Among 12 crystals of space group I-42d, one with a maximum zone-centre phonon frequency without LO shift of 1059.5 cm⁻¹, within 20.0 cm⁻¹, is wanted. The calculations are done with PET-MAD-S 1.6 in UPET 0.3.1, candidate by candidate. Earlier calculations give the bulk modulus for every candidate, as shown in the following table.

| candidate | bulk modulus (GPa) |
|---|---|
| ZnSnAs2 | 57.6 |
| In2AsP | 60.3 |
| AgInTe2 | 40.5 |
| CuSbN2 | 136.3 |
| TlCuTe2 | 45.4 |
| CdPbAs2 | 49.7 |
| ZnSnSb2 | 44.5 |
| TiSn2N4 | 141.4 |
| TlAgSe2 | 46.8 |
| CuAsN2 | 163.6 |
| CuBiN2 | 122.3 |
| AgPN2 | 184.5 |

In earlier results for crystals of space group I-42d, the bulk modulus and the maximum zone-centre phonon frequency without LO shift mostly rise together, so a higher bulk modulus points to a higher maximum zone-centre phonon frequency without LO shift. This guides the choice.

The first candidate is ZnSnAs2, with a maximum zone-centre phonon frequency without LO shift of 236.1 cm⁻¹.

Since the result is below the target, we look for a higher bulk modulus. AgPN2, at 184.5 GPa, gives 1067.7 cm⁻¹.

After two runs, we have found a match: AgPN2, with 1067.7 cm⁻¹.